The question is: what share of In replaced by Ga brings the lattice parameter c of In2O3 (Pbcn) to 5.4098 Å, to within 0.0200 Å? The calculations use SevenNet-0 in SevenNet 0.13.0. Runs can be done at 0, 37.5, 50, 75 and 100 %, and at no other setting.

The first run, at 0 %, gives 5.6860 Å. The result of the first run, made at the edge of the range of settings, was above the target. This leaves settings on one side only. Of these, 37.5 % is run next, with the result 5.4863 Å. The linear estimate from the last two runs is about 52 %. At 50 %, the nearest available setting, the result is 5.4199 Å. No further runs are needed, because this value is within the tolerance. In total, the search took three runs.

For reference, the runs described so far are given below in the order of calculation.

| share replaced (%) | c (Å) |
|---|---|
| 0 | 5.6860 |
| 37.5 | 5.4863 |
| 50 | 5.4199 |